## Finding the strain along [1-100] under uniaxial stress at which Nb2W2SeS7 (P3m1) reaches a target density

We determine at what strain along [1-100] under uniaxial stress the density of Nb2W2SeS7 (P3m1) comes to 6.42 g/cm³ within a tolerance of 0.01 g/cm³. The calculations are carried out with PBE+D3(BJ) in VASP 6.6.1. Runs are available at -3, -1.5, 0, +1.5 and +3 % and at no other setting.

A first calculation at -1.5 % gives a value of 6.54 g/cm³.

As the current result is too high and stretching a crystal usually lowers its density, the search continues on the side this indicates, with +1.5 %. That run gives 6.42 g/cm³.

This lies within the tolerance around the target of 6.42 g/cm³, so the search ends here after two runs.